Which of the crystals of space group P3m1 that contain selenium has the maximum zone-centre phonon frequency without LO shift I want?

I look for a maximum zone-centre phonon frequency without LO shift of 177 cm⁻¹, within 20 cm⁻¹, among 10 crystals of space group P3m1 that contain selenium. The calculations are done with SevenNet-l3i5 in SevenNet, one crystal at a time. Here is the bulk modulus of each candidate, as found in earlier calculations.

| candidate | bulk modulus (GPa) |
|---|---|
| Mn2HgTe2Se | 41.0 |
| Cd2HgSeS2 | 49.8 |
| MgCd2Hg3Se6 | 43.4 |
| Be2Hg2SeS3 | 59.6 |
| LiBSe2 | 48.5 |
| Mg2Cu2SeS3 | 60.7 |
| Mg3Cd3SeS5 | 51.8 |
| ZnHgTeSe | 39.9 |
| MgZn2CdSe4 | 48.0 |
| Mg2HgTe2Se | 35.4 |

Within crystals of space group P3m1 that contain selenium, earlier results point to a trend: the bulk modulus and the maximum zone-centre phonon frequency without LO shift mostly increase together. I choose the next candidate with this in mind.

For Be2Hg2SeS3, the first candidate, I find 592 cm⁻¹. That is too high, so I turn to a crystal with a lower bulk modulus: Mn2HgTe2Se, at 41.0 GPa. It gives 183 cm⁻¹. The result lies within the tolerance of the target, which makes this the crystal I wanted.